## Screening crystals that contain germanium for a target band gap

We search 14 crystals that contain germanium for a band gap of 1.1 eV, allowing a deviation of 0.2 eV. The calculations, one candidate at a time, use PBEsol in Quantum ESPRESSO. Before these calculations, all structures were relaxed with a different method, LDA.

Below you find the mean atomic mass of each candidate, taken as known before the search starts.

```
candidate                  mean atomic mass (u)
Mo3Ge (Pm-3n)                                90
CoNiSiGe (Pmn2_1)                            55
Si2GeO6 (C222)                               25
GeO2 (P3_121)                                35
Mg4Si3GeN8 (P1)                              23
Mo6SiGe (Pm-3)                               85
Si3Ge3N8 (R3)                                30
ZrGeO3 (cubic perovskite)                    42
CoGe (P2_13)                                 66
SiGe2 (I4/mmm)                               58
Si3Ge5 (R3m)                                 56
GePb3C2 (P3m1)                              120
Si9Ge (R3m)                                  33
Co2NiGe6 (P-3m1)                             68
```

Since earlier results for crystals that contain germanium show that those with a higher mean atomic mass mostly have a smaller band gap, we let the mean atomic mass guide our choice.

Our first choice is CoGe. Its band gap is 0.0 eV. Because the value is below the target, we look for a lower mean atomic mass and take ZrGeO3 (42 u). Its result is 1.4 eV. From the last two results, a linear estimate gives a mean atomic mass of roughly 47 u. Among the candidates left, CoNiSiGe is nearest with 55 u. The result is 0.0 eV. At this point the search comes to an end without finding the crystal it was meant to find. What we have learned so far, together with the guiding rule, narrows the expected mean atomic mass to the range from 42 u to 55 u, but no candidate left untried has a value in that range. Of all the crystals computed, ZrGeO3 came closest, with 1.4 eV.